Here the task is to pick, out of 8 crystals that contain tin, one whose minimum direct gap is 0.963 eV, within 0.020 eV. Each candidate is run separately with rev-vdW-DF2 in VASP. The crystal structures had been relaxed with r2SCAN+D3(BJ) before these calculations.

The table lists the known mean atomic mass for each candidate.

| candidate | mean atomic mass (u) |
|---|---|
| SiSnSe3S (P3m1) | 69.29 |
| Sn3Se5S (Cm) | 87.01 |
| HfSn3S8 (C2/m) | 65.92 |
| GeSn3S8 (P2/m) | 57.10 |
| HfSnS4 (P-3m1) | 70.91 |
| ZrSnSe4 (P-3m1) | 87.64 |
| SnSeS (Cm) | 76.58 |
| Sn3SeS5 (R3) | 66.16 |

Earlier results for crystals that contain tin show that those with a higher mean atomic mass mostly have a smaller minimum direct gap, which helps guide the choice.

First up is ZrSnSe4, which gives 0.931 eV. To bring the value up, Sn3Se5S is next, as its mean atomic mass is lower (87.01 u). The result is 0.634 eV. Here Sn3Se5S breaks the rule of thumb, moving away from the target, so more than mean atomic mass matters. Since the result is below the target, I picked SnSeS, with a lower mean atomic mass of 76.58 u, and got 0.738 eV. With the last result too low, SiSnSe3S follows (mean atomic mass 69.29 u, which is lower), and it gives 0.965 eV. Close enough: this is the crystal that was wanted.